## Locating the pressure at which SiGe2C (R3m) attains a target mean nearest-neighbour distance

At which pressure does the mean nearest-neighbour distance of SiGe2C (R3m) come to 2.133 Å, within 0.005 Å? This question is addressed by PBE calculations performed with CP2K 2026.2. Runs are available exclusively at 0, 3, 6, 9 and 12 GPa, and no intermediate settings were examined.

The search begins at 9 GPa, where the value is 2.048 Å.

The result to date is too low. It is established that pressure usually brings the atoms closer together, so the search continues with 6 GPa, for which a value of 2.050 Å is obtained.

The last step moved in the right direction but not far enough, so the next run is at 0 GPa, further along. It gives 2.130 Å.

The result agrees with 2.133 Å to within the tolerance, so the search ends here, after three runs in total.